For GeBi4Te7 (P-3m1), the biaxial strain in the (0001) plane yielding a density of 7.591 g/cm³ to within 0.020 g/cm³ is sought. rev-vdW-DF2 calculations with VASP 6.6.1 are used for this purpose. Only the settings -3, -1.5, 0, +1.5 and +3 % were accessible to the calculations.

The search is started at 0 %, where 7.477 g/cm³ is obtained.

Because stretching a crystal usually lowers its density and the current value was too low, -1.5 % was chosen for the next run, giving 7.579 g/cm³. The tolerance is therefore satisfied, and the search was completed after two runs.